Which of 11 films that contain indium has a band gap of 0.392 eV, within 0.050 eV? We calculate the band gap for one candidate at a time, with LDA in SIESTA. We start from the mean nearest-neighbour distance values of the candidates, which come from earlier calculations:

\begin{tabular}{lrrr}
\hline
candidate & crystal structure & film & mean nearest-neighbour distance (Å) \\
\hline
InAs(110) & zinc blende & 6.6 Å & 2.6244 \\
InAgAu(11-20) & R3m & 6.2 Å & 2.7586 \\
InP(10-10) & wurtzite & 7.3 Å & 2.4903 \\
InN(110) & zinc blende & 7.1 Å & 2.1000 \\
In2SbAs(110) & – & 9 Å, As at the surface & 2.7029 \\
InNiAg(100) & I4mm & 7.9 Å & 2.5657 \\
Sc5InN6(100) & C2/m & 6.8 Å & 2.1915 \\
InSb(100) & I-4m2 & 11.6 Å & 2.9971 \\
InCuTe2(110) & I-42d & 4.4 Å & 2.5784 \\
NbInO4(001) & P2/c & 7.7 Å & 1.9244 \\
InSe(010) & Pnnm & 11.1 Å & 2.7358 \\
\hline
\end{tabular}

In earlier results for films that contain indium, the band gap mostly falls as the mean nearest-neighbour distance rises, so a larger mean nearest-neighbour distance points to a smaller band gap. This guides our choice. We start with NbInO4(001). Its band gap comes out as 2.426 eV. The result is above the target, so we move to a larger mean nearest-neighbour distance. The crystal InAgAu(11-20), at 2.7586 Å, gives 0.000 eV. The last two results give a linear estimate of about 2.6238 Å for the mean nearest-neighbour distance. Of the remaining crystals, InAs(110), at 2.6244 Å, is nearest, and it gives 0.370 eV. So this is the crystal we wanted, found after three runs.